# Setting the density of CoRu (P3m1) by varying the biaxial strain in the (0001) plane

The task is to find the biaxial strain in the (0001) plane that brings the density of CoRu (P3m1) to 11.290 g/cm³, within 0.030 g/cm³. Each run is a calculation with PBEsol in the unnamed code. Calculations are available only at the following settings: -2, -1, 0, +1 and +2 %.

The first run, at 0 %, gives 11.127 g/cm³.

So far the result is too low. It is known that stretching a crystal usually lowers its density. The search therefore moves to -2 %. The value there is 11.442 g/cm³.

On a linear estimate, the target lies at about -1.0 %. The nearest setting we can use is -1 %. There the value is 11.282 g/cm³.

This lies within the tolerance of the target, so the search ends.